Which strain along [1-100] under uniaxial stress gives Hf2InC (P6_3/mmc) a density of 11.669 g/cm³? We accept any result within 0.010 g/cm³. To find out, we run r2SCAN calculations in VASP. Only the following settings can be chosen for a run: -3, -2, -1 and 0 %.

At −1 %, the first calculation yields 11.527 g/cm³. The current value is too low. Here the physics helps, since stretching a crystal usually lowers its density. The next setting is therefore −2 %. It gives 11.596 g/cm³.

Let us use a straight line through the last two results. It suggests about −3.1 %. The closest setting we can run is −3 %. The result there is 11.667 g/cm³. The result is close enough to the target of 11.669 g/cm³. We can stop the search now.